### On the strain along [0001] under uniaxial stress at which V2CN (P-3m1) attains a set transverse strain

Target: a transverse strain of 0.48 % for V2CN (P-3m1), within 0.06 %, reached by adjusting the strain along [0001] under uniaxial stress. Each run is a CHGNet 0.3.0 calculation in the chgnet package. Only the settings -2, -1, +1 and +2 % can be used for runs.

The first run is made at -1 %. Result: 0.37 %.

The value so far is too low. Since a crystal that is stretched in one direction usually shrinks across it, -2 % was run next. It gave 0.68 %.

The results of -2 % and -1 %, two neighbouring settings, lie on either side of 0.48 %. Neither is within the tolerance, so no setting is found. The nearer result is that of -1 %, 0.37 %. Interpolating linearly gives an estimate of about -1.4 %.